The task: find the pressure that gives AlPO4 (P3_121) a density of 2.81 g/cm³, within 0.04 g/cm³. We calculate with PET-OMat-S in UPET 0.3.1. Our data set gives results at 0, 5, 10 and 15 GPa only.

We start at 0 GPa. The result is 2.47 g/cm³.

Here pressure raises the density. Our result is too low, so 5 GPa is the sensible next step. It yields 2.79 g/cm³. This meets the target of 2.81 g/cm³. The search ends.